### Crystals that contain titanium: screening by density of states near the Fermi level

Among 12 crystals that contain titanium, one with a density of states near the Fermi level of 1.09 states/eV per atom within 0.04 states/eV per atom is sought. PBE calculations in CP2K treat one candidate at a time. The following values of mean nearest-neighbour distance come from earlier calculations on the candidates.

```
candidate,structure,mean nearest-neighbour distance (Å)
TiNbSiGe,Pmm2,2.6189
TiNiGe2,Pmn2_1,2.4833
TiTaSiGe,Pmn2_1,2.5987
LaLuTi2O6,P4/mmm,2.1034
TiNb,Cmmm,2.8358
ZrHfTi2N4,I-4m2,2.1880
Zr2TiWSi4,Pm,2.5405
TiW,Cmmm,2.7502
TiMo2Si6,C222,2.5274
TiTaSi2,Pmm2,2.6019
Ti2NbMoN4,P3m1,2.1521
TiMo2,CdI2 type,2.7120
```

Within crystals that contain titanium, earlier data link a larger mean nearest-neighbour distance with a higher density of states near the Fermi level in most cases. This guides the choice, and the rule is not applied beyond crystals that contain titanium.

The search begins with Ti2NbMoN4, whose density of states near the Fermi level comes out at 0.65 states/eV per atom.

Below target, so a larger mean nearest-neighbour distance is needed. TiNiGe2, at 2.4833 Å, gives 0.49 states/eV per atom.

With TiNiGe2, the result moved the wrong way despite its mean nearest-neighbour distance. Other factors play a part, and the search goes on. The next candidate, TiNb, has a larger mean nearest-neighbour distance of 2.8358 Å and gives 1.71 states/eV per atom.

By linear estimate from the last two results, the target lies near a mean nearest-neighbour distance of 2.6567 Å. The closest remaining candidate, TiNbSiGe at 2.6189 Å, gives 0.55 states/eV per atom.

Linear estimate: a mean nearest-neighbour distance of about 2.7199 Å. The nearest remaining candidate, TiMo2 (2.7120 Å), gives 1.07 states/eV per atom.

The value lies within the tolerance, so this crystal is the answer to the search.